Among 12 crystals of space group Pmm2, we seek one with a Debye temperature of 304 K, allowing a deviation of 5 K. Each candidate is calculated separately with PBE, using VASP. Earlier calculations give the volume per atom of each candidate, and these values are listed in the following table.

```json
[
  {"candidate": "Al2In2As3P", "volume per atom (Å³)": 25.6},
  {"candidate": "Al5GaAs5P", "volume per atom (Å³)": 23.1},
  {"candidate": "CaTi2PbO6", "volume per atom (Å³)": 13.6},
  {"candidate": "AlInBiAs", "volume per atom (Å³)": 31.1},
  {"candidate": "Al2In2SbAs2P", "volume per atom (Å³)": 27.1},
  {"candidate": "ScCuTeO", "volume per atom (Å³)": 18.6},
  {"candidate": "ScCuSeO", "volume per atom (Å³)": 16.4},
  {"candidate": "Al3BSb2As2", "volume per atom (Å³)": 24.0},
  {"candidate": "SrTi2PbO6", "volume per atom (Å³)": 13.9},
  {"candidate": "PtIrWMo", "volume per atom (Å³)": 15.2},
  {"candidate": "ScCuSO", "volume per atom (Å³)": 15.1},
  {"candidate": "CoNiSiGe", "volume per atom (Å³)": 12.3}
]
```

For crystals of space group Pmm2, earlier results show that the volume per atom and the Debye temperature mostly move in opposite directions, with a larger volume per atom usually meaning a lower Debye temperature. This pattern guided which candidates were tried.

1. The search starts with ScCuSO, whose Debye temperature comes out at 444 K.
2. Being above the target, this calls for a larger volume per atom. The next candidate is therefore AlInBiAs, whose volume per atom of 31.1 Å³ leads to 208 K.
3. A linear estimate from the last two results suggests a volume per atom of about 24.6 Å³. Among the crystals not yet calculated, Al3BSb2As2 is the closest, at 24.0 Å³, and its result is 339 K.
4. From a straight line through the previous two points, the target should correspond to a volume per atom of about 25.9 Å³. The candidate nearest to this is Al2In2As3P, with 25.6 Å³, which gives 310 K.
5. According to a linear estimate based on the last two results, a volume per atom of about 25.9 Å³ should meet the target. Of the remaining candidates, Al2In2SbAs2P lies closest at 27.1 Å³, and the calculation returns 288 K.

For this search, the expected volume per atom lay between 25.6 Å³ and 27.1 Å³, as indicated by the results so far and by the rule used to choose candidates. Since no untried candidate has a volume per atom in that window, the search was ended there. The closest value came from Al2In2As3P, at 310 K.